Determination of the biaxial strain in its plane at which HfTaTe4 (single layer) attains a specified work function

Calculations with vdW-DF2 in SIESTA are used to establish the biaxial strain in its plane that gives HfTaTe4 (single layer) a work function of 4.741 eV, to within 0.004 eV. Structural relaxation was carried out in advance with PBE. Only the settings 0, +1, +2 and +3 % can be used for runs.

The first run, at 0 %, gives 4.649 eV. The first run was made at an extreme of the available settings, and the value obtained was too low. Only the settings on one side therefore remain, and +2 % is taken next. It gives 4.708 eV. The last two runs, joined by a straight line, put the target at roughly +3.1 %. The run is made at +3 %, the nearest available setting, and gives 4.739 eV. Accordingly, +3 % is the setting sought, with a value of 4.739 eV.